**Selecting from crystals that contain gallium by their volumes per atom**

This section searches 15 crystals that contain gallium for one with a volume per atom of 25.49 Å³, to within 0.70 Å³. Candidates are calculated one at a time with PET-MAD-S 1.6+D3(BJ) in UPET 0.3.1. The following table gives the mean atomic mass of each candidate, which is known beforehand.

```
candidate,mean atomic mass (u)
Al5GaP6 (P3m1),33
Ga2TeSe (P3m1),87
Ga3As2P (P3m1),65
Ga3InSe4 (P3m1),80
Ga5InN6 (P31m),46
Al2Ga3AsP4 (Cm),46
Sc4Al2GaN7 (I4mm),29
Y4AlGa3N8 (Pm),44
GaInTe3 (P6_3/mmc),113
GaAlAs2 (Pmc2_1),62
YSc2Ga2N5 (Imm2),39
AlGaCu2O4 (P-3m1),36
GaCd2CuS4 (I-42m),61
Ga3SbAsP (Imm2),73
Be2GaN2Cl (P-6m2),25
```

Earlier results for crystals that contain gallium indicate that a higher mean atomic mass mostly goes together with a larger volume per atom. The choice of candidates was based on this.

As a starting point, YSc2Ga2N5 is calculated, giving a volume per atom of 11.27 Å³. This is too low, so a crystal with a higher mean atomic mass is tried next: Ga2TeSe, whose mean atomic mass is 87 u. It gives 27.29 Å³. A straight line through the last two results puts the target at a mean atomic mass of about 82 u. Of the remaining candidates, Ga3InSe4 comes nearest, with 80 u, and it gives 25.50 Å³. This value meets the target within the tolerance, so this crystal is the one being looked for.